For InCu2Ag (F-43m), the pressure is sought that gives a density of 9.609 g/cm³, with a tolerance of 0.030 g/cm³. All runs use WC in SIESTA 5.4.2. The protocol allows calculations at 0, 2, 4, 6 and 8 GPa and at no intermediate or further settings.

First setting: 0 GPa. Result: 9.472 g/cm³. At this stage the result is too low, and pressure raises the density. Setting 4 GPa is therefore run next. It gives 9.760 g/cm³. The last two runs, joined by a straight line, place the target at about 1.9 GPa. At 2 GPa, the nearest setting available, the result is 9.622 g/cm³. With this result inside the tolerance, the search is concluded.